The band gap of TiWO5 (Pmn2_1) is to be brought to 1.280 eV, within 0.020 eV, by varying the pressure. Each run is an r2SCAN calculation in the unnamed plane-wave code. Runs are possible only at the following settings: 0, 5, 10 and 15 GPa.

The search starts at 0 GPa, which gives 1.484 eV. With the first run at the edge of the range already too high, the remaining candidates all lie on one side. The next is 10 GPa, with 1.171 eV. Drawing a straight line through the last two results puts the target near 6.5 GPa. The run at 5 GPa, the nearest setting, gives 1.278 eV. This lies within the tolerance of the target, so no further run is needed. Total: three runs.